### NiSi (Pnma): the thickness of a film with (100) faces that gives a wanted density of states near the Fermi level

Using Quantum ESPRESSO and PBE+D2, we sought the thickness of a film with (100) faces at which the density of states near the Fermi level of NiSi (Pnma) comes to 0.429 states/eV per atom, with a tolerance of 0.002 states/eV per atom. These calculations use structures relaxed with PBEsol. We can run at 7.7, 10.2, 12.8 and 15.3 Å and at no other setting.

A first calculation at 7.7 Å yields 0.579 states/eV per atom. Since the first run was already at an end of the range and came out too high, all remaining settings lie on one side. 12.8 Å is next and gives 0.428 states/eV per atom. That matches 0.429 states/eV per atom within tolerance, so the search stops here, after two runs.